This search covers 14 crystals of space group I-4m2. The aim is a density of 3.174 g/cm³, within 0.200 g/cm³, calculated with r2SCAN in VASP, one crystal after another. We already have the mean atomic mass of each candidate, listed here:

\begin{tabular}{lr}
\hline
candidate & mean atomic mass (u) \\
\hline
TiNbSiGeO8 & 31 \\
MgGaIn2 & 81 \\
W2Ge3C5 & 65 \\
Ti2SiGeO8 & 27 \\
SrAuPdGe2 & 107 \\
ScPbBiTe4 & 139 \\
B3PN2 & 15 \\
Zr2SiGeO8 & 34 \\
La2H2C & 58 \\
Ti2CO2 & 28 \\
CdHgTeSe & 130 \\
Hf2SiGeO8 & 49 \\
Al2AgAsSe2 & 66 \\
ReMoB2 & 76 \\
\hline
\end{tabular}

The choice follows a trend from earlier results: in crystals of space group I-4m2, the mean atomic mass and density mostly rise together, so a higher mean atomic mass points to a higher density.

1. The calculation for La2H2C, our first pick, gives 3.680 g/cm³.
2. Since the value is too high, we try Hf2SiGeO8, which has a lower mean atomic mass (49 u). Result: 7.295 g/cm³.
3. The value for Hf2SiGeO8 drifts away from the target. The mean atomic mass guides the search only in part, and we proceed. We need a lower value and turn to B3PN2, with a lower mean atomic mass of 15 u. It returns 3.300 g/cm³.

This crystal fits 3.174 g/cm³, so the search closes after three runs.